# Tuning the formation energy of MgSiN2 (Pna2_1) by share of Mg replaced by Zn

This search varies the share of Mg replaced by Zn for MgSiN2 (Pna2_1). The target is a formation energy of -1.0332 eV/atom, give or take 0.0200 eV/atom. The calculations use PET-OMat-S in UPET. The runs are limited to 0, 25, 50, 75 and 100 %.

A run at 25 % comes first. It gives -1.1357 eV/atom. This lies below the target. A second run at 75 % should show which way to go. It yields -0.9397 eV/atom. A linear estimate from the last two runs points to about 51 %. We run at 50 %, the closest setting available. The result is -1.0403 eV/atom. The tolerance is met, so the search ends. It took three runs in total.